This search finds the strain along [001] under uniaxial stress for which Al4Sb2AsP (Cm) reaches a mean nearest-neighbour distance of 2.4811 Å, with a tolerance of 0.0020 Å. Runs use PBEsol in VASP 6.6.1. Only the following settings are available for runs: -3, -1.5, 0, +1.5 and +3 %.

Starting at 0 % gives 2.4699 Å. Stretching a crystal usually moves its atoms apart. As the value is too low, +1.5 % is the next setting to try. It gives 2.4771 Å.

A straight-line estimate gives about +2.3 %. The nearest setting, +3 %, yields 2.4849 Å. Look at +1.5 % and +3 %. No other setting lies between them. The target of 2.4811 Å falls between their results. But both results miss the tolerance. So the search ends with +3 % as the closest, at 2.4849 Å. Drawing a straight line between the two results gives about +2.3 %.